## In search of the right share of Bi replaced by In: the density of AuBi (NiAs type)

Calculations with r2SCAN, performed in VASP 6.6.1, are used to locate the share of Bi replaced by In at which AuBi (NiAs type) has a density of 12.4 g/cm³, within 0.1 g/cm³. Calculations are available only at the following settings: 0, 16.7, 50, 83.3 and 100 %.

A first calculation at 100 % yields 11.6 g/cm³. Since the first run already used an extreme setting and its result came out too low, there was no choice about the direction of the next step. That step was 83.3 %, with a result of 11.8 g/cm³.

Direction correct, distance too short: the next run goes on to 50 % and gives 12.4 g/cm³. This meets the target within the tolerance, and three runs were needed in all.